Search over biaxial strain in the (0001) plane for a target minimum direct gap in CrSe2 (P6_3/mmc)

At which biaxial strain in the (0001) plane does CrSe2 (P6_3/mmc) attain a minimum direct gap of 0.78 eV, within 0.01 eV? The question was addressed by a series of LDA calculations in Elk 10.4.9. The crystal structures used here had previously been relaxed with rev-vdW-DF2. Of all conceivable settings, runs are possible only at -2, -1, 0, +1 and +2 %.

The first setting tested was 0 %, giving 0.73 eV. A value below the target was obtained, and one run alone gives no direction, so +1 % was tried next, with the result 0.69 eV. A straight line through the last two runs reaches the target at about -1.2 %. The nearest available setting, -1 %, gave 0.78 eV. At -1 %, the result of 0.78 eV satisfies the target of 0.78 eV. In total, three runs were needed.